Using PET-OMAD-S in UPET, we determine the share of Ge replaced by Sn at which Mg2Ge (antifluorite) attains a Young's modulus of 85.8 GPa, to within 1.0 GPa. We compute this quantity only at 0, 25, 50, 75 and 100 %.

The search begins at 50 %, which yields 70.0 GPa. A second run at 100 % gives 56.6 GPa. It is needed because the first value is too low and one run does not show which way to move. Since the step points in the wrong direction, we reverse and calculate at 0 %, which gives 85.2 GPa. This result lies within the tolerance, and the search ends.